To find the strain along [110] under uniaxial stress for which the density of SnO2 (rutile) equals 6.889 g/cm³ within 0.006 g/cm³, we run a series of PBEsol calculations in the unnamed code. The calculations are limited to a fixed set of settings, namely -0.8, 0, +0.8 and +1.6 %.

The first run, at 0 %, gives 6.851 g/cm³.

So far the value is too low. Since stretching a crystal usually lowers its density, the next run moves to the side that this points to, with −0.8 %, and gives 6.891 g/cm³.

This is close enough to the target of 6.889 g/cm³, within the tolerance, and the search ends after two runs.